The objective was a Fermi velocity of 5.785 ×10⁵ m/s (tolerance 0.004 ×10⁵ m/s) for GdPd3 (Cu3Au type), adjusted through the biaxial strain in the (110) plane. Runs were done in VASP with r2SCAN. Structural relaxation had been done separately, with PBEsol. Only the settings -0.8, 0, +0.8 and +1.6 % were available for runs.

At 0 %, the initial run yielded 5.753 ×10⁵ m/s.

The result fell short of the target, and a single run did not show which way to go. A second run at +1.6 % gave 5.830 ×10⁵ m/s.

A straight-line estimate through the last two results gave roughly +0.66 %. Rounded to the nearest available setting, +0.8 %, this yielded 5.785 ×10⁵ m/s.

The tolerance was met, and the search ended here.